## Pressure required for a given lattice parameter a of Zr (hcp)

Calculations with PBEsol in Quantum ESPRESSO 7.5 determine which pressure brings the lattice parameter a of Zr (hcp) to 3.133 Å, within 0.003 Å. For this search, runs are limited to 0, 1.5, 3 and 4.5 GPa.

A first calculation at 0 GPa gives 3.183 Å.

So far the result is too high. It is known that pressure usually shortens the lattice parameters. The next setting is therefore 1.5 GPa, and it yields 3.165 Å.

A straight line through the last two runs reaches the target at about 4.2 GPa. The nearest available setting is 4.5 GPa, which gives 3.131 Å.

With this result inside the tolerance of the target, the search is complete.